Suppose we want the formation energy of CuBiS2 (Pnma) to be -0.321 eV/atom, within 0.002 eV/atom. At which share of Bi replaced by Sb does this happen? We find out through calculations with PET-OMAD-S, run in UPET. Only 0, 25, 50, 75 and 100 % are available as settings for the runs, and any answer must be chosen from among them.

Our first calculation, at 50 %, yields -0.312 eV/atom. The value is above the target. Since one run does not show the direction, we try 100 % next and get -0.296 eV/atom. A linear estimate from the last two runs points to roughly 22 %. The nearest setting we can use is 25 %, which gives -0.321 eV/atom. This is close enough to -0.321 eV/atom to count as a match, so no further runs are needed. In total we made three runs.

For reference, here are all of these runs again, in the order they were made.

| share replaced (%) | formation energy (eV/atom) |
|---|---|
| 50 | -0.312 |
| 100 | -0.296 |
| 25 | -0.321 |